Which of the 8 crystals that contain lithium has a basal-plane Drude plasma energy of 8.20 eV, within 0.20 eV? We calculate the basal-plane Drude plasma energy of one candidate after another with PBE in SIESTA. The following table gives the Fermi velocity of every candidate, as found in earlier calculations.

```
candidate        mean Fermi velocity (×10⁵ m/s)
LiAg (I4_1/amd)                           8.886
LiPd (WC type)                            7.648
LiTiS2 (P-3m1)                            3.521
LiAg (WC type)                           10.115
LiIr (WC type)                            4.160
LiAg (R-3m)                              10.266
LiTi2 (I4/mmm)                            2.896
LiPt (WC type)                            8.834
```

To decide which candidate to try, we rely on earlier results for crystals that contain lithium, in which those with a higher Fermi velocity mostly also have a higher basal-plane Drude plasma energy.

The search starts with LiPd, for which the result is 6.96 eV. The value is too low. A higher Fermi velocity should help, so we take LiAg (WC type), whose Fermi velocity is 10.115 ×10⁵ m/s, and obtain 7.68 eV. That is too low, so the next candidate should have a higher Fermi velocity: LiAg (R-3m), with 10.266 ×10⁵ m/s, which gives 8.15 eV. The search is thus finished after three runs, since this crystal is the one we set out to find.